For Sr2ZrSnO6 (I4/m), the biaxial strain in the (100) plane giving a density of 5.93 g/cm³ within 0.01 g/cm³ is located with rigid-ion Morse calculations in LAMMPS 22 Jul 2025. The settings available for runs are limited to -2.4, -1.6, -0.8 and 0 %.

The first run, at 0 %, gives 5.81 g/cm³. It is known that stretching a crystal usually lowers its density. With the current value too low, -0.8 % was therefore chosen next, and 5.87 g/cm³ was obtained. A straight line through the last two runs reaches the target at about -1.60 %. The nearest available setting is -1.6 %, which gives 5.93 g/cm³. The target of 5.93 g/cm³ is thus met within the tolerance, and the search is concluded after three runs.